The question here is which biaxial strain in the (0001) plane gives TaS2 (R3m) a Fermi velocity of 2.40 ×10⁵ m/s, within 0.02 ×10⁵ m/s. We calculate the Fermi velocity with optB88-vdW, using VASP. Our runs are limited to the settings -2, -1, 0, +1 and +2 %.

We start at 0 % and obtain 2.48 ×10⁵ m/s.

Because the result is too high and one run gives no direction, we add a run at +2 %, which yields 2.29 ×10⁵ m/s.

The last two runs suggest, by a straight line, that the target lies at about +0.8 %. We therefore run at +1 %, the closest available choice, and get 2.39 ×10⁵ m/s.

This lies within the tolerance of the target, so the search ends after three runs.